The density of Zn2HgSn3P6 (P-4m2) is to reach 5.093 g/cm³, within 0.010 g/cm³, by choice of the biaxial strain in the (110) plane. Runs use PBE in VASP 6.6.1. Calculations can be run at -2, -1, 0, +1 and +2 % only.

Starting at +2 % gives 4.896 g/cm³. The current value is too low. It is known that stretching a crystal usually lowers its density. The next setting is therefore 0 %, giving 4.989 g/cm³. Taking the last two runs as a straight line, the target falls at about -2.2 %. The closest setting available, -2 %, yields 5.093 g/cm³. This is within the tolerance. The search is complete after three runs.